The question was which of 8 crystals of space group Cmmm that contain silicon had a bulk modulus of 203 GPa, within 3 GPa. The bulk modulus was calculated with PBEsol in VASP 6.6.1, one candidate at a time. Earlier calculations had already given the formation energy for every candidate. These values are collected below.

\begin{tabular}{lr}
\hline
candidate & formation energy (eV/atom) \\
\hline
ZrSiO4 & -2.972 \\
VWSi4 & -0.496 \\
TiSiO4 & -2.933 \\
NbW2MoSi8 & -0.519 \\
SrCaCu4Si4 & -0.421 \\
HfSiO4 & -3.064 \\
Co3RuSi8 & -0.506 \\
ZrHfCo4Si4 & -0.866 \\
\hline
\end{tabular}

In choosing among the candidates, use was made of earlier results for crystals of space group Cmmm that contain silicon: those with a higher formation energy had mostly shown a lower bulk modulus.

Starting with Co3RuSi8, the calculation gave 193 GPa.

As the value was below the target, ZrHfCo4Si4 was calculated next, having a lower formation energy, −0.866 eV/atom. It gave 204 GPa.

The crystal examined last was accordingly the one being looked for.